### Matching a target elastic constant C11 within crystals of space group P4_2/mnm

Among 11 crystals of space group P4_2/mnm, I want one whose elastic constant C11 is 289 GPa, within 10 GPa. I run PBEsol in VASP 6.6.1, one candidate after another. I start from the formation energies calculated earlier for each candidate.

| candidate | formation energy (eV/atom) |
|---|---|
| HfO2 | −3.632 |
| SiO2 | −2.823 |
| TiO2 | −3.144 |
| ZnS | −0.764 |
| Ta2ZnO6 | −2.607 |
| GeO2 | −1.789 |
| BeO | −2.826 |
| ZrO2 | −3.494 |
| MgAs2O6 | −1.631 |
| VO2 | −2.470 |
| CdO | −0.998 |

Earlier results for crystals of space group P4_2/mnm show that those with a higher formation energy mostly have a lower elastic constant C11. I use this to choose candidates.

The first calculation, for MgAs2O6, gives 249 GPa. Too low a result was obtained, and the next candidate, GeO2, was picked for its lower formation energy of −1.789 eV/atom. Its result is 296 GPa. This crystal meets the target. Done after two runs.